**Worked solution: matching the minimum direct gap of YPtSb (half-Heusler) by choice of pressure**

I want the pressure at which YPtSb (half-Heusler) has a minimum direct gap of 0.485 eV, to within 0.007 eV. To find it, I run LDA calculations in Quantum ESPRESSO. For the calculations, I am limited to 0, 0.5, 1, 1.5 and 2 GPa.

Starting at 1.5 GPa, I get 0.532 eV. Too high. I need a second run to see which way to move, and at 0.5 GPa I obtain 0.466 eV. From the last two points, a straight line gives roughly 0.79 GPa. The closest setting I can use is 1 GPa, and it gives 0.499 eV. The results for 0.5 GPa and 1 GPa lie on either side of the target of 0.485 eV, and there is no setting between them. Neither is within the tolerance. The closer one is 1 GPa, with 0.499 eV. By linear interpolation the target corresponds to about 0.79 GPa.